**Finding the share of N replaced by C that gives TaWN2 (Pmm2) a chosen lattice parameter b**

The question is what share of N replaced by C brings the lattice parameter b of TaWN2 (Pmm2) to 8.7146 Å, give or take 0.0020 Å. It is settled by r2SCAN calculations in the unnamed code. The choice is restricted to 0, 4.17, 8.33 and 16.67 %.

Starting at 16.67 %, the value comes out at 8.7360 Å. Since the first run sat at the edge of the available settings and its value was too high, the remaining settings all lie on one side. Of these, 8.33 % is tried next and gives 8.7135 Å. That meets the target of 8.7146 Å within the tolerance, so no further runs are needed.